## The mean nearest-neighbour distance of C (diamond) as a function of pressure

Using PBEsol in VASP 6.6.1, we search for the pressure at which C (diamond) has a mean nearest-neighbour distance of 1.5307 Å, to within 0.0007 Å. Calculations are available only at 0, 3, 6, 9 and 12 GPa.

The calculation at 0 GPa, the starting point, gives 1.5401 Å. The value so far is too high. Since pressure usually brings the atoms closer together, the next run used 3 GPa, which gave 1.5367 Å.

The linear estimate from the last two runs places the target near 8.3 GPa. We run at 9 GPa, the closest available setting, and obtain 1.5303 Å. The target of 1.5307 Å is thus met within the tolerance, and the search stops here.